Search among crystals that contain niobium for a given density

Task: find which of 13 crystals that contain niobium has a density of 8.654 g/cm³, within 0.300 g/cm³. The density is calculated for one candidate at a time with PET-OMat-S in UPET 0.3.1. The following table gives the mean atomic mass of every candidate, known in advance.

```
candidate	structure	mean atomic mass (u)
Ti3NbO8	C2/m	30
Li2NbZnO4	P-6m2	30
TaNb2VO10	Amm2	41
TiNbCoSi2	I-4m2	51
Ta2Nb2C3	I4/mmm	83
Ta3Nb3CN5	P4mm	75
NbMo	Cmm2	94
TaNbMo2P4	Pmm2	74
HfNbV2O8	P2	42
Nb3Co12Mo	P4/mmm	68
Ti3Ta2NbC6	C2/m	56
HfTaNb2N4	P4mm	75
Hf2TiNbO8	Cmm2	52
```

The choice is guided by earlier results for crystals that contain niobium: a higher mean atomic mass there mostly comes with a higher density. Run 1: HfTaNb2N4, giving 11.205 g/cm³. Next, with a lower mean atomic mass: Ti3Ta2NbC6 (56 u), giving 8.616 g/cm³. This is the crystal being looked for. The search ends after two runs.